### Search over pressure for a given maximum zone-centre phonon frequency without LO shift in Al2SbP (R3m)

At which pressure does the maximum zone-centre phonon frequency without LO shift of Al2SbP (R3m) reach 433.3 cm⁻¹, within 3.0 cm⁻¹? This is answered with PBE+D3(BJ) calculations in CP2K 2026.2. Calculations can be carried out only at the following settings: 0, 2, 4 and 8 GPa.

The first run, at 0 GPa, gives 420.1 cm⁻¹. With the first run at the end of the available range and its result too low, all remaining candidates lie on one side. 2 GPa is tried next and gives 434.5 cm⁻¹. This is within the tolerance of the target, and the search ends.